Here the question is which of 8 films with (110) faces reaches a surface energy of 0.50 J/m² within 0.07 J/m², answered by calculating one candidate at a time with LDA in SIESTA. For reference, the table below lists the mean nearest-neighbour distance of all candidates, taken from earlier calculations.

| candidate | crystal structure | film | mean nearest-neighbour distance (Å) |
|---|---|---|---|
| GaCuSe2(110) | I-42d | 7.9 Å | 2.3639 |
| GaSb(110) | zinc blende | 17.1 Å | 2.6278 |
| CoNiPd2(110) | Pmmm | 4.3 Å | 2.4341 |
| InCuSe2(110) | I-42d | 4.1 Å | 2.4310 |
| InCuTe2(110) | I-42d | 6.5 Å | 2.5815 |
| SnO2(110) | rutile | 10.1 Å | 2.0317 |
| HgSe(110) | zinc blende | 8.7 Å | 2.5875 |
| NbO(110) | Pm-3m | 4.0 Å | 1.9829 |

The choice of candidates was guided by earlier results for films with (110) faces, in which those with a larger mean nearest-neighbour distance mostly show a lower surface energy.

Calculation starts with GaCuSe2(110), which gives 0.59 J/m².

The value lies above the target. The search therefore moves to InCuSe2(110), whose mean nearest-neighbour distance of 2.4310 Å is larger, and obtains 0.50 J/m².

This crystal is therefore the one sought, and the search ends here.